Task: find the pressure at which the volume per atom of Al3Pt2 (P-3m1) reaches 14.811 Å³ within 0.060 Å³, using r2SCAN calculations in GPAW. The available settings are 0, 4, 8, 12 and 16 GPa, and no others.

The first run, at 0 GPa, gives 16.031 Å³. Value too high. Since pressure lowers the volume per atom, next: 8 GPa, giving 15.349 Å³. A linear estimate puts the target at about 14.3 GPa, so 16 GPa is next and gives 14.796 Å³. 16 GPa meets the target with 14.796 Å³. Total: three runs.